Which of 16 crystals that contain tantalum has a mean nearest-neighbour distance of 2.4907 Å, within 0.0300 Å? Candidates are calculated one at a time, using LDA in the unnamed code. The table below gives the known mean atomic mass of each candidate.

| candidate | structure | mean atomic mass (u) |
|---|---|---|
| Na2TaNbO6 | P4/mmm | 42 |
| Ta2Te3Se | P3m1 | 137 |
| TaC | P6_3/mmc | 96 |
| Na2Li2TaNb3O12 | R3 | 36 |
| TaNb3O10 | Pm | 44 |
| TaNbVWO8 | Pm | 53 |
| TaReW2S8 | P-6m2 | 83 |
| Sr2TiTaO6 | P4/mmm | 50 |
| Li2TaNbO6 | C2/m | 38 |
| TiTa2VO8 | Cm | 49 |
| Ta3Co7Mo3 | R3m | 96 |
| Ta2WN3 | R32 | 98 |
| TaGe | zinc blende | 127 |
| TaMo2SnS8 | P-6m2 | 62 |
| TaVS5 | Pmm2 | 56 |
| TaAsCl | R3m | 97 |

For crystals that contain tantalum, mean atomic mass and mean nearest-neighbour distance tend to rise together. Earlier results show a higher mean atomic mass mostly paired with a larger mean nearest-neighbour distance. This steers the choice. Candidate one is Ta2WN3. Result: 2.1877 Å. This undershoots. The search turns to Ta2Te3Se, whose mean atomic mass is higher at 137 u. The result is 2.6967 Å. A straight line through the last two results puts the target at a mean atomic mass of about 121 u. Of the remaining candidates, TaGe comes nearest, at 127 u. It gives 2.4806 Å. The result matches 2.4907 Å. This crystal is the answer.